**Tuning the density of BeCl2 (Ibam) by biaxial strain in the (100) plane**

The question addressed is which biaxial strain in the (100) plane brings the density of BeCl2 (Ibam) to 2.09 g/cm³, within 0.01 g/cm³. Answers are obtained from rVV10 calculations carried out in the unnamed code. Within this study, a crystal can be evaluated at -2, -1, 0, +1 and +2 % only.

The first run, at 0 %, gives 2.04 g/cm³. The result up to this point is too low. Given that stretching a crystal usually lowers its density, the setting -2 % is examined next. It gives 2.09 g/cm³. This agrees with the target of 2.09 g/cm³ within the tolerance, and the search ends after two runs.